### Screening crystals that contain hafnium for a target formation energy

Which of the 17 crystals that contain hafnium reaches a formation energy of -2.12 eV/atom, within 0.10 eV/atom? We answer this by calculating candidates one at a time with PBE in VASP. For each candidate, the mean nearest-neighbour distance is known from previous calculations, as listed below.

| candidate | structure | mean nearest-neighbour distance (Å) |
|---|---|---|
| Hf2TiN3 | C2/c | 2.205 |
| HfTaO4 | Cmmm | 2.062 |
| HfNbN | P4/nmm | 2.195 |
| HfSiO4 | P2_1 | 1.731 |
| Hf3InN4 | Pm-3m | 2.299 |
| Hf4C3N | Pm-3m | 2.310 |
| HfSn3Se8 | R-3m | 2.723 |
| Hf5N5O2 | C2/m | 2.173 |
| HfWO5 | Pmn2_1 | 1.903 |
| CaHfTiPbO6 | P-42c | 2.114 |
| Hf2Ti3Nb3Si8 | Pmm2 | 2.612 |
| Zr2HfSnPb4O12 | I4mm | 2.159 |
| HfMoSi | half-Heusler | 2.665 |
| Zr2HfWS8 | C2/m | 2.491 |
| ZrHfRu2 | Heusler | 2.819 |
| HfTaNb2N4 | C2/m | 2.188 |
| BaHfSO2 | P4mm | 2.288 |

Earlier results for crystals that contain hafnium show that those with a larger mean nearest-neighbour distance mostly have a higher formation energy. We use this to guide the choice of candidates.

We started with Zr2HfSnPb4O12, which gives -2.24 eV/atom. Since the value is too low, we picked HfNbN, which has a larger mean nearest-neighbour distance of 2.195 Å. The result is -1.12 eV/atom. The result is above the target, which points to a crystal with a smaller mean nearest-neighbour distance. Next is Hf5N5O2 (2.173 Å), giving -2.13 eV/atom. The target is reached by Hf5N5O2, at -2.13 eV/atom. In total the search took three runs.